### Finding the strain along [001] under uniaxial stress that gives Al2AuBi2 (C2/c) a chosen transverse strain

For Al2AuBi2 (C2/c), the transverse strain should reach 0.15 %, give or take 0.03 %. The setting varied is the strain along [001] under uniaxial stress, and each run uses PBEsol in GPAW. Runs are available only at the following settings: -1, -0.5, +0.5 and +1 %.

A first run at −1 % yields 0.29 %. So far the result is too high. It is known that a crystal that is stretched in one direction usually shrinks across it, which points the search toward +0.5 %. That run gives −0.16 %. The last two runs, joined by a straight line, give an estimate of about −0.53 %. The next run therefore goes to −0.5 %, the nearest available setting, giving 0.15 %. That falls within the tolerance, which completes the search in three runs.